The shortest interatomic distance of SnO2 (rutile) as a function of isotropic strain

The aim here is to find the isotropic strain that gives SnO2 (rutile) a shortest interatomic distance of 2.03 Å, within 0.01 Å. I ran the calculations with PBEsol in the unnamed code. The available settings are -3.1, -1.53, 0 and +3.67 %. No runs are possible between or beyond these values.

I started at 0 %, which gave 2.07 Å. The value so far is too high. Since stretching the lattice lengthens the bonds, I moved to −3.1 %, which gave 1.99 Å. A straight line through the last two runs reaches the target at about −1.6 %. The nearest setting available is −1.53 %, and it gave 2.03 Å. Since this lies within the tolerance, no further runs were needed. The search took three runs in total.